Which of 15 crystals of three elements has a longitudinal speed of sound of 6.1 km/s, within 0.2 km/s? To answer this, the longitudinal speed of sound is calculated for one candidate at a time with MACE-MPA-0 in MACE. The following table lists the volume per atom of each candidate, known from earlier calculations.

| candidate | structure | volume per atom (Å³) |
|---|---|---|
| ThLaZn4 | Pmma | 22.10 |
| SrMgO4 | P2_1/c | 12.54 |
| NaEuGa6 | P4/mmm | 20.56 |
| CoCuPd | P-3m1 | 13.09 |
| Ru4Si3Pb | R3 | 15.00 |
| BaSiO3 | Amm2 | 13.95 |
| ZnCd4O5 | I4/mmm | 12.99 |
| Y2ScSb3 | Immm | 28.55 |
| Ti2CrN3 | P-3m1 | 9.10 |
| Ti3NbAl12 | Im-3m | 15.59 |
| Rb2PtH4 | I4/mmm | 21.04 |
| ZnAg2O2 | P2_1/c | 15.05 |
| Fe2CoPt | Cmmm | 12.99 |
| Mg2AuAs | Heusler | 19.01 |
| Y2CuO4 | I4/mmm | 12.74 |

For crystals of three elements, earlier results indicate that the longitudinal speed of sound is mostly lower where the volume per atom is larger. This trend guides the choice.

As a starting point, NaEuGa6 is calculated, giving a longitudinal speed of sound of 3.4 km/s. This is too low, so a crystal with a smaller volume per atom comes next: SrMgO4, whose volume per atom is 12.54 Å³. It gives 6.2 km/s. With this value inside the tolerance, the search is complete after two runs.